Target: density of 7.71 g/cm³ for ZrHfSi2 (P2_1/m), within 0.01 g/cm³. Setting to vary: biaxial strain in the (001) plane. Calculations with PBE in VASP. The available settings are -0.5, 0, +0.5 and +1 %. Nothing in between can be run.

First run at 0 %: 7.75 g/cm³. +1 % is next, because stretching a crystal usually lowers its density and the value so far is too high. It gives 7.66 g/cm³.

A line through the last two points hits the target near +0.44 %. Closest option is +0.5 %. Got 7.71 g/cm³. This is within the tolerance of the target. The search ends.